# Matching a target maximum zone-centre phonon frequency without LO shift within crystals of space group P3m1

Using PBE+D3(BJ) in VASP 6.6.1, I calculate the maximum zone-centre phonon frequency without LO shift of 11 crystals of space group P3m1 one at a time until one reaches 545 cm⁻¹ within 20 cm⁻¹. Below, each candidate is listed with its mean atomic mass, which I already have.

| candidate | mean atomic mass (u) |
|---|---|
| YScO3 | 36.37 |
| Hf2Se3S | 104.33 |
| HfSn3Se6S2 | 89.38 |
| Ti2Se3S | 60.78 |
| MgZnO2 | 30.42 |
| Zr2Se3S | 75.24 |
| BeCdSeS | 58.11 |
| AlBiO3 | 56.79 |
| ScInCS | 50.96 |
| GeSn3Se4S4 | 72.74 |
| ScGaO3 | 32.54 |

For crystals of space group P3m1, earlier results link a higher mean atomic mass to a lower value of maximum zone-centre phonon frequency without LO shift in most cases. I pick candidates with this in mind.

I start with Hf2Se3S, which gives 303 cm⁻¹.

Since this falls short, the next candidate should have a lower mean atomic mass. I choose GeSn3Se4S4, at 72.74 u, and get 318 cm⁻¹.

The result is below the target. Next is YScO3, with a lower mean atomic mass of 36.37 u, which gives 552 cm⁻¹.

The search ends with YScO3, which gives 552 cm⁻¹. I needed three runs.